Selecting crystals that contain silicon by their maximum atomic spin moment

Calculations with LDA in CP2K 2026.2 were used to find which of 11 crystals that contain silicon has a maximum atomic spin moment of 2.63 μB, within 0.10 μB. We calculated one candidate at a time. The following table reports, for each candidate, the mean nearest-neighbour distance obtained in earlier calculations.

| candidate | structure | mean nearest-neighbour distance (Å) |
|---|---|---|
| Fe3Si | Fm-3m | 2.38 |
| Mn2GaCo4Si | P4/mmm | 2.39 |
| TiCo6SiGe5 | P6mm | 2.38 |
| CoSi | CsCl type | 2.36 |
| MnCo2Si | Heusler | 2.39 |
| Co4Si3Ge | Pm | 2.25 |
| FeSiGeO6 | P2 | 1.66 |
| CrSiTe3 | R-3 | 2.51 |
| FeSi | P6/mmm | 2.34 |
| Co2Ni2SiGe | P3m1 | 2.29 |
| MnCoSi | P6_3/mmc | 2.31 |

For crystals that contain silicon, earlier results indicate that the maximum atomic spin moment is mostly larger where the mean nearest-neighbour distance is larger. The choice of candidates follows this trend. For the first candidate, MnCoSi, the maximum atomic spin moment came out as 2.35 μB. The value was too low. The next candidate, CoSi, has a larger mean nearest-neighbour distance of 2.36 Å, and it gave 0.44 μB. For CoSi, the result went in the wrong direction. The mean nearest-neighbour distance alone therefore does not settle the outcome. With the result below the target, we turned to CrSiTe3, whose mean nearest-neighbour distance of 2.51 Å is larger. It yielded 3.42 μB. The value was too high. The next candidate, Mn2GaCo4Si, has a smaller mean nearest-neighbour distance of 2.39 Å, and it gave 3.14 μB. To lower the result, the next candidate needed a smaller mean nearest-neighbour distance. Fe3Si, with 2.38 Å, gave 2.59 μB. It is therefore the crystal that was looked for. The search required five runs.